**Among crystals of two elements: finding a crystal with a given density**

The task was to find a crystal with a density of 6.432 g/cm³, within 0.300 g/cm³, among 12 crystals of two elements. Calculations used PBE in VASP, one crystal after another. We already had the mean atomic mass of all candidates. Here it is.

```
candidate   structure  mean atomic mass (u)
InSb2          P6/mmm                 119.4
Dy3Br          P6/mmm                 141.9
BeH2             Cmme                   3.7
C3N             Fm-3m                  12.5
Zn2Ga          I4/mmm                  66.8
Rh3I       Cu3Au type                 108.9
NaIr             Cmmm                 107.6
TiO2               Pc                  26.6
Bi2H3           P-3m1                  84.2
HfH         NiAs type                  89.7
MoH3             P6mm                  24.7
GaF3            Pm-3n                  31.7
```

Earlier results for crystals of two elements showed a pattern. Those with a higher mean atomic mass mostly had a higher density. This guided the choice. Bi2H3 was calculated first. The density was 9.150 g/cm³. This was too high. We picked Zn2Ga, with a lower mean atomic mass of 66.8 u. The result was 6.603 g/cm³. The crystal matched the target. We stopped here.